HSE06+D3(BJ) calculations in VASP, one candidate at a time, are used to find which of 10 crystals of space group P3m1 reaches a band gap of 0.818 eV within 0.040 eV. All crystal structures had been relaxed with PBE+D3(BJ) prior to these calculations.

Each candidate's mean atomic mass is available beforehand:

```
candidate    mean atomic mass (u)
AuBiS2                        118
Ga3InTeSe3                     86
GaInSe2                        86
Bi6Te5Se                      164
Ga3InTe2Se2                    92
Ga3InTe4                      104
Al4TeSeS2                      47
AlIn3TeSe3                     92
GaIn3TeSe3                     97
Sn2SeS3                        69
```

Guided by earlier results, in which crystals of space group P3m1 with a higher mean atomic mass mostly show a smaller band gap, the search proceeds accordingly.

Al4TeSeS2 is tried first, with a band gap of 0.981 eV. The value is too high. Sn2SeS3, with a higher mean atomic mass (69 u), gives 1.301 eV. Against the rule of thumb, the value for Sn2SeS3 moved away from the target. The mean atomic mass is therefore only a partial guide, and the search proceeds. Since the value lies above the target, we turn to Ga3InTe4, whose mean atomic mass is higher at 104 u. It gives 0.806 eV. This is the crystal sought, found after three runs.